This entry searches 11 crystals of space group P3m1 for a transverse speed of sound of 2.465 km/s, allowing a deviation of 0.100 km/s. Each candidate is calculated separately with MACE-MPA-0 in MACE.

The mean atomic mass is already known for each candidate and is listed below:

```
candidate     mean atomic mass (u)
Pb2SeS                       131.4
Co2CuW                        91.3
Ta3Nb5N8                      70.0
TaCrCo                        97.3
Ga3SbAsP                      72.8
Ta2V3CN4                      58.3
Al2PN                         24.7
Ni2Ru5Si2Ge2                  74.9
Hg2TeSe                      151.9
HfVC                          80.5
Zn3TeSeS                      72.5
```

Earlier results for crystals of space group P3m1 show that those with a higher mean atomic mass mostly have a lower transverse speed of sound. This guides the choice of candidates.

1. The search begins with Ta3Nb5N8. Its transverse speed of sound is calculated to be 4.035 km/s.
2. This is too high, so a crystal with a higher mean atomic mass is taken next: Pb2SeS, whose mean atomic mass is 131.4 u. It gives 1.435 km/s.
3. On a linear estimate from the two most recent results, the target corresponds to a mean atomic mass near 107.1 u. The closest remaining candidate is TaCrCo, at 97.3 u. Its result is 2.226 km/s.
4. Drawing a straight line through the last two points, one expects the target at a mean atomic mass of roughly 87.0 u. Co2CuW, with 91.3 u, lies nearest to this and yields 2.285 km/s.
5. Since the value is too low, HfVC is calculated next, its mean atomic mass (80.5 u) being lower. The result is 2.531 km/s.

This crystal is the one sought, and the search concludes after five runs.